### A search among crystals of space group P3m1 for a prescribed density

The target is a density of 2.531 g/cm³, within 0.300 g/cm³, among 14 crystals of space group P3m1. The density is obtained for one candidate at a time from PBEsol calculations in VASP 6.6.1.

The known mean atomic masses of the candidates are listed in the table below.

| candidate | mean atomic mass (u) |
|---|---|
| Ag2BrCl | 82.8 |
| ZnCuTe2 | 96.0 |
| Mg3Te2Se | 67.8 |
| Hg3Te2S | 148.2 |
| HgSnS2 | 95.9 |
| Cd6TeSe5 | 99.7 |
| Al5GaP6 | 32.5 |
| Mg3CdSeS3 | 45.1 |
| In4Cu3Au | 105.9 |
| La3LuO6 | 68.8 |
| LaY2GaO6 | 48.2 |
| Mg2ZnCdSe4 | 67.8 |
| BaTiO3 | 46.6 |
| CoNiCu2 | 61.2 |

Among crystals of space group P3m1, a higher mean atomic mass has mostly gone with a higher density in earlier results, and the search makes use of this.

1. The first crystal calculated is ZnCuTe2, with the result 6.141 g/cm³.
2. As the value exceeds the target, the next candidate is chosen with a lower mean atomic mass. This is Mg3CdSeS3 (45.1 u), which yields 3.125 g/cm³.
3. A straight line through the last two results puts the target at a mean atomic mass of about 35.1 u. Al5GaP6 comes nearest among those left, at 32.5 u. It gives 2.647 g/cm³.

The search is complete, since this crystal meets the target, 2.531 g/cm³.